The search looks among 10 films with (10-10) faces for one with an electron affinity of 4.5 eV, within 0.1 eV. Each candidate is calculated in turn with r2SCAN in GPAW.

Earlier calculations provide the band gap of all candidates. They are collected in the table below.

```
candidate          crystal structure              film  band gap (eV)
ZrSiC2(10-10)                 P6_3mc             5.7 Å            0.2
Ga6SbAs5(10-10)                 P31m             6.1 Å            1.0
InN(10-10)                  wurtzite             6.2 Å            0.8
Cs2MgCdBr6(10-10)              P-3m1            19.7 Å            4.0
MgS(10-10)                  wurtzite             7.0 Å            3.9
HgS(10-10)                  wurtzite            10.8 Å            0.8
ZnS(10-10)                    P6_3mc            10.9 Å            1.4
Ge(10-10)                   P6_3/mmc  13.9 Å, H-capped            0.8
KAlMo2O8(10-10)                P-3m1             4.9 Å            0.5
CdPbSeS(10-10)                P6_3mc             3.6 Å            1.7
```

Among films with (10-10) faces, a larger band gap mostly goes with a smaller electron affinity, according to earlier results. The search made use of this.

HgS(10-10) is calculated first. Its electron affinity comes out as 5.0 eV.

The result is too high. The next crystal, ZnS(10-10), has a larger band gap of 1.4 eV. It yields 3.9 eV.

The last two results define a straight line. It reaches the target near a band gap of 1.1 eV. Ga6SbAs5(10-10), with 1.0 eV, is closest. It yields 4.5 eV.

The crystal meets the condition. The search took three runs.